We require a crystal, from 11 crystals of three elements, whose effective electron mass is 0.311 mₑ (tolerance 0.020 mₑ). Each candidate is calculated in turn with CP2K at the PBE+D3(BJ) level. The table below lists the minimum direct gap of every candidate, as obtained in earlier calculations.

| candidate | structure | minimum direct gap (eV) |
|---|---|---|
| ZnHgCl4 | P-4m2 | 2.200 |
| CsCaH3 | cubic perovskite | 3.170 |
| BaAg2S2 | P-3m1 | 0.845 |
| Li2ClF | P4/mmm | 6.785 |
| Cd2PbSe3 | I-4m2 | 0.946 |
| Ga3InS4 | P3m1 | 1.210 |
| KIF2 | R-3m | 2.514 |
| SnTeO4 | Cmmm | 1.635 |
| KLi7O4 | P-43m | 4.263 |
| KBiO2 | R-3m | 1.666 |
| Al4AsP3 | Amm2 | 1.461 |

The selection draws on earlier results for crystals of three elements, in which a larger minimum direct gap has mostly been accompanied by a larger effective electron mass.

First candidate: KBiO2, giving an effective electron mass of 0.335 mₑ.

Since the value is too high, the search moves to a smaller minimum direct gap and takes SnTeO4 (1.635 eV), which yields 0.421 mₑ.

The result for SnTeO4 does not follow the trend with minimum direct gap, so the minimum direct gap is clearly not all that counts. Being too high, this points towards a smaller minimum direct gap. The candidate Al4AsP3, with a minimum direct gap of 1.461 eV, gives 0.313 mₑ.

That matches the target of 0.311 mₑ, so this is the crystal being looked for.